**Tuning the volume per atom of ZnSn2O3 (P4/nmm) by varying the pressure**

Which pressure brings the volume per atom of ZnSn2O3 (P4/nmm) to 16.547 Å³ within 0.030 Å³? r2SCAN+D3(BJ) runs in VASP 6.6.1 decide it. Settings other than 0, 0.5, 1 and 2 GPa cannot be run.

Start at 1 GPa, giving 16.399 Å³. The result so far is too low, and pressure lowers the volume per atom. 0.5 GPa is therefore next and gives 16.562 Å³. That meets the target of 16.547 Å³ within tolerance after two runs. Search complete. Interpolated between the runs, the setting for exactly 16.547 Å³ is about 0.546 GPa.